This section finds the biaxial strain in the (001) plane at which the effective hole mass of ZnGeN2 (Pna2_1) comes to 0.478 mₑ, within 0.005 mₑ, using calculations with PBEsol in GPAW. Calculations are available only at -3, -1.5, 0, +1.5 and +3 %.

The search begins at 0 %, which gives 0.465 mₑ. The value is too low, and a single run does not tell which direction to take, so a second run follows at +1.5 %, giving 0.416 mₑ. Going the other way, the next run is at -3 %, which gives 0.492 mₑ. On a straight line through the last two runs, the target falls at roughly -2.2 %. The next run is therefore at -1.5 %, which gives 0.480 mₑ. The result is within the tolerance, and with that the search is complete after four runs.

For reference, the runs are summarized below in the order in which they were performed.

```
strain (%),hole mass (mₑ)
0,0.465
1.5,0.416
-3,0.492
-1.5,0.480
```